We want the strain along [001] under uniaxial stress at which the minimum direct gap of BeGeP2 (I-42d) comes to 1.88 eV, give or take 0.02 eV, and we are finding it with HSE06@PBE in GPAW 26.7.0. Before these calculations, we relaxed all structures with PBEsol. For now, the set of settings we can run is limited to -3, -1.5, 0, +1.5 and +3 %.

The first run, at -1.5 %, gives 1.74 eV. Too low so far. To see which way the value moves, we ran a second point at 0 % and got 1.89 eV. This is close enough to the target of 1.88 eV, and we stop after two runs.